To see where the volume per atom of ZrTiSi4 (F222) comes to 15.95 Å³ within 0.04 Å³, I varied the biaxial strain in the (010) plane and calculated each case with PET-OMat-S in UPET 0.3.1. Any run I do has to be at one of -1.6, -0.8, 0, +0.8 and +1.6 %, as no other settings are possible.

I started at 0 % and got 15.54 Å³. The last result was too low, and since stretching a crystal usually gives it more volume, +0.8 % was the sensible next setting. That run gave 15.74 Å³.

A linear estimate from the two latest runs gives about +1.64 %. The nearest available setting is +1.6 %, and there the result was 15.94 Å³. That falls within the tolerance, so I did not need further runs. It took three runs in all.